For MnZnNi2 (Pmmm), the goal is a mean nearest-neighbour distance of 2.4805 Å within 0.0020 Å, and PBE calculations in VASP 6.6.1 are used to find the shear strain between [010] and [100] that achieves it. Only the settings 0, +1.5, +3 and +4.5 % were available for the calculations, and any answer must be drawn from them.

We begin at 0 %, which yields 2.5202 Å.

With the first run at a limit of the range and its value too high, the search could move in one direction only. It turned next to +3 %, and the result was 2.4938 Å.

Following a linear estimate of about +4.5 % from the last two runs, we take the closest available setting, +4.5 %, which gives 2.4806 Å.

This meets the target of 2.4805 Å within the tolerance, and the search stops.